The strain along a shortest lattice vector under uniaxial stress at which MoS2 (single layer) reaches a chosen minimum direct gap

I looked for the strain along a shortest lattice vector under uniaxial stress at which MoS2 (single layer) has a minimum direct gap of 1.60 eV, allowing 0.01 eV either way, using LDA in GPAW. The calculations used crystal structures that had previously been relaxed with PBE. Only the settings -2, -1, 0, +1 and +2 % can be run, and no values in between.

At 0 %, the first calculation gave 1.67 eV. This value is too high. As one run does not show which way to go, I tried -2 % next, which gave 1.77 eV. The last two runs, joined by a straight line, suggest about +1.4 %. At +1 %, the nearest setting available, the result was 1.64 eV. A linear estimate based on the last two runs gives about +1.9 %, so I took the nearest available setting, +2 %. It gave 1.60 eV. As this is within the tolerance, no further runs were needed. The search took four runs in total.